Finding the pressure that gives SiO2 (P3_221) a target minimum direct gap

The aim of this search is to find the pressure at which the minimum direct gap of SiO2 (P3_221) reaches 6.62 eV, within 0.03 eV. Each run is a PBEsol calculation in Quantum ESPRESSO. Only the settings 0, 4, 8 and 16 GPa can be computed.

Starting at 8 GPa, the calculation returns 6.41 eV. The result lies below the target. With only one run, the direction is not yet known, so the next run is placed at 4 GPa. It gives 6.28 eV.

A linear estimate from the last two results places the target near 14.5 GPa. The next run is therefore at 16 GPa, the closest setting available, and it gives 6.63 eV. That is close enough to the target of 6.62 eV, and the search stops after three runs.

Each run mentioned above is summarised in the table that follows, in the order it was made.

```
pressure (GPa)  minimum direct gap (eV)
8                                  6.41
4                                  6.28
16                                 6.63
```